The target is an elastic constant C33 of 219.71 GPa, within 10.00 GPa, among 11 crystals of three elements. We evaluate the candidates singly with MACE-MPA-0 in MACE 0.3.16.

Earlier calculations give the mean nearest-neighbour distance of each candidate, as the table lists.

| candidate | structure | mean nearest-neighbour distance (Å) |
|---|---|---|
| GaInP2 | P3m1 | 2.451 |
| Mg5Te4S | R3m | 2.707 |
| LaNi4Au | P-6m2 | 2.576 |
| CoNiRu2 | R-3m | 2.584 |
| LaY3P4 | I4/mmm | 2.859 |
| Al2Ni3Cu3 | R-3m | 2.440 |
| LuZrHf2 | P-6m2 | 3.178 |
| TaGaO4 | I4_1/amd | 1.862 |
| AlGaO3 | R3c | 1.896 |
| YAlO3 | R3 | 2.004 |
| Ti2CrN3 | P-3m1 | 2.078 |

Earlier results for crystals of three elements show that those with a larger mean nearest-neighbour distance mostly have a lower elastic constant C33. This guides the choice of candidates.

Our first calculation, on YAlO3, returns 258.17 GPa. Too high. The next candidate, Ti2CrN3, has a larger mean nearest-neighbour distance (2.078 Å) and yields 372.80 GPa. The result for Ti2CrN3 moves away from the target, against the rule of thumb, so the mean nearest-neighbour distance is not all that counts. The search goes on. Since the value lies above the target, we choose a larger mean nearest-neighbour distance and calculate LaNi4Au (2.576 Å), which gives 226.57 GPa. The search therefore ends with this crystal after three runs.